Task: find the biaxial strain in the (0001) plane that gives CrGeTe3 (R-3) an in-plane stress of 1.404 GPa, within 0.200 GPa. The answer comes from SevenNet-l3i5+D3(BJ) calculations done in SevenNet. The search is limited to the settings -2, -1, +1 and +2 %, since runs are possible there and nowhere else.

At +1 %, the first value is 0.727 GPa.
So far the result is too low. It is known that more stretching needs more tensile stress. This points to +2 % as the next setting, which gives 1.376 GPa.
That meets the target within the tolerance, so the search finishes with two runs.